Among 12 films with (001) faces that contain oxygen, we look for one with an electron affinity of 2.5 eV within 0.2 eV, calculating the electron affinity with HSE06@PBE in GPAW for one candidate at a time. A relaxation with r2SCAN provides the crystal structures used here. Previous calculations already determine the band gap for every candidate, which the table summarises.

```
candidate     crystal structure    film  band gap (eV)
Li2SO4(001)              P2_1/c   7.9 Å          7.446
ZrHfO4(001)             P-42_1m   6.4 Å          5.890
ZrGeO4(001)              I4_1/a   5.3 Å          5.575
Ag2CO3(001)              P2_1/m  14.8 Å          2.130
MgGeO3(001)                Pnma   7.4 Å          3.460
In2O3(001)                 C2/m  19.8 Å          2.302
BiPO4(001)                 Cmcm   7.2 Å          5.535
Ge2SnO6(001)               C2/c   7.9 Å          2.667
SrZrO3(001)                Pnma   8.6 Å          5.236
BeO(001)               P4_2/mnm   5.4 Å          7.006
CsReO4(001)            I4_1/amd   7.3 Å          6.001
Al2O3(001)                 C2/m  10.9 Å          4.700
```

Earlier results establish a rule that holds for films with (001) faces that contain oxygen: as the band gap rises, the electron affinity mostly falls. This rule steers the search.

1. Our first calculation, for ZrGeO4(001), gives an electron affinity of 3.1 eV.
2. The value exceeds the target, so we move to CsReO4(001), whose band gap of 6.001 eV is larger. It gives 2.4 eV.

This crystal meets the target of 2.5 eV, and the search stops.